Finding the pressure that gives LaLuMgO4 (I4mm) a desired volume per atom

This section seeks the pressure at which LaLuMgO4 (I4mm) attains a volume per atom of 12.017 Å³, to within 0.050 Å³, using MACE-MPA-0 as implemented in MACE 0.3.16. Calculations are available only at 0, 3, 6, 9 and 12 GPa, so the answer can be given only in terms of these settings.

The first run, at 12 GPa, gives 11.796 Å³. The present value is too low. Given that pressure lowers the volume per atom, the appropriate step is towards 6 GPa, and the run at that setting returned 12.213 Å³. A straight line through the last two runs reaches the target at about 8.8 GPa. The nearest available setting is 9 GPa, which gives 11.995 Å³. This lies within the tolerance of the target, and the search therefore ends here.